Among 11 crystals of two elements, the task is to find one with a density of 16.0 g/cm³, within 0.5 g/cm³. The density is calculated with PBE in VASP, one candidate at a time. The following table gives the mean atomic mass of every candidate. These values are known beforehand.

\begin{tabular}{lrr}
\hline
candidate & structure & mean atomic mass (u) \\
\hline
WSi2 & cubic Laves & 80.0 \\
BiN & WC type & 111.5 \\
Ga2P & P-4m2 & 56.8 \\
CdF2 & P6\_3/mmc & 50.1 \\
Rh3Ir & I4/mmm & 125.2 \\
SbH & P-3m1 & 61.4 \\
GdN & wurtzite & 85.6 \\
InSe2 & P1 & 90.9 \\
Ta6Mo & R-3m & 168.8 \\
Sr2Br & Pmmn & 85.0 \\
ZnBr & rock salt & 72.6 \\
\hline
\end{tabular}

Among crystals of two elements, a higher mean atomic mass has mostly gone together with a higher density in earlier results, and the search uses this to choose the next candidate. We start with ZnBr, which gives 4.8 g/cm³. That is too low. A candidate with a higher mean atomic mass is needed, so Ta6Mo (168.8 u) comes next and gives 15.7 g/cm³. With 15.7 g/cm³, Ta6Mo meets the target of 16.0 g/cm³. This took two runs.